The pressure that gives LaScO3 (P3m1) a chosen band gap

The aim is to find the pressure at which the band gap of LaScO3 (P3m1) reaches 5.408 eV, within 0.005 eV. Calculations with G0W0@PBE in VASP answer this. The geometries used here come from an earlier relaxation with r2SCAN. Only the settings 0, 2, 4 and 8 GPa were available for the runs.

A first calculation at 0 GPa returns 5.373 eV. Since the first setting lies at one end of the range, a result that is too low leaves only one side open. The search moves to 2 GPa. This run gives 5.405 eV. This is close enough to the target value of 5.408 eV. The search therefore ends.